Here the question is which of 9 films that contain silicon reaches an ionisation energy of 5.167 eV within 0.100 eV, answered by calculating one candidate at a time with WC in GPAW 26.7.0. All crystal structures were relaxed beforehand with r2SCAN.

For reference, the table below lists the band gap of all candidates, taken from earlier calculations.

| candidate | crystal structure | film | band gap (eV) |
|---|---|---|---|
| SnSiO4(010) | P2_12_12 | 4.9 Å | 2.99 |
| SiC(10-10) | wurtzite | 16.0 Å, H-capped | 2.40 |
| TiSiO4(010) | Pmc2_1 | 15.3 Å | 3.12 |
| LiSi2N3(110) | Cmc2_1 | 9.2 Å | 3.64 |
| Al2SiGeO7(010) | Cm | 3.9 Å | 1.25 |
| SiGeO4(100) | Cmmm | 12.3 Å | 2.78 |
| SiO2(0001) | P3_221 | 9.1 Å | 3.97 |
| Mg2Si(110) | antifluorite | 4.5 Å | 0.59 |
| SiGe(010) | Cm | 7.9 Å, H-capped | 1.16 |

Among films that contain silicon, a larger band gap has mostly gone with a higher ionisation energy in earlier results, and the choice of candidates follows this trend.

For SiGeO4(100), the first candidate, the result is 8.007 eV. The value lies above the target. The search therefore moves to SiGe(010), whose band gap of 1.16 eV is smaller, and obtains 4.447 eV. Next, Al2SiGeO7(010) is chosen, since its band gap of 1.25 eV lies nearest to 1.49 eV, where a straight line through the last two results meets the target. It gives 5.689 eV. Based on the results so far and the rule guiding the search, the sought crystal should have a band gap between 1.16 eV and 1.25 eV. None of the untried candidates falls in this interval, so the search ended without a match after three runs. The closest result was that of Al2SiGeO7(010), at 5.689 eV.